### Locating the share of Ga replaced by Al at which GaSb (zinc blende) reaches a set band gap

The aim is to find the share of Ga replaced by Al at which GaSb (zinc blende) has a band gap of 1.40 eV, to within 0.07 eV. Calculations use PBE0 in VASP 6.6.1. All crystals entered the calculations in structures previously relaxed with PBE. The available runs cover 0, 25, 50 and 100 % and no other settings.

We start at 100 % and obtain 2.55 eV. Run one was made at the edge of the available settings. Its value was too high, which leaves settings on one side only. Setting 50 % comes next and gives 1.67 eV. From the last two runs, a linear estimate gives 35 %. At 25 %, the closest available setting, the result is 1.42 eV. With this, the target is met and the search is complete.